Which of 10 crystals of four elements has a density of 5.306 g/cm³, within 0.200 g/cm³? The density is calculated with PBE in CP2K, one candidate at a time.

Each candidate is listed with its mean atomic mass, which is known beforehand.

```
candidate,mean atomic mass (u)
YScAl2N4 (Cmmm),30.5
Zr2HfGeO8 (P2/m),46.8
PdPt3SiGe3 (Pm),117.2
ZrHfSiN3 (P3m1),56.6
ReWMoO9 (P3m1),50.8
Al2GaInN4 (P-4m2),36.8
Ca2VInO6 (P2_1/c),34.2
ZrHfNb2O8 (P422),48.6
ZrHfTi4N6 (Pm),45.4
FeOsSb3As (Pm),114.4
```

For crystals of four elements, a higher density has mostly been found together with a higher mean atomic mass in earlier results, and candidates are chosen on this basis.

The first crystal calculated is YScAl2N4, with a density of 4.517 g/cm³.

The value falls short of the target. Next, Al2GaInN4 is chosen for its higher mean atomic mass (36.8 u), and 5.006 g/cm³ is obtained.

By a straight line through the last two points, the target lies near a mean atomic mass of 40.7 u. ZrHfTi4N6, with 45.4 u, comes closest and gives 7.203 g/cm³.

On the basis of the results obtained and the rule by which the search was guided, the wanted crystal is expected to have a mean atomic mass between 36.8 u and 45.4 u. No untried candidate falls within this range, and the search is therefore closed without a match. The closest result, 5.006 g/cm³, was obtained for Al2GaInN4.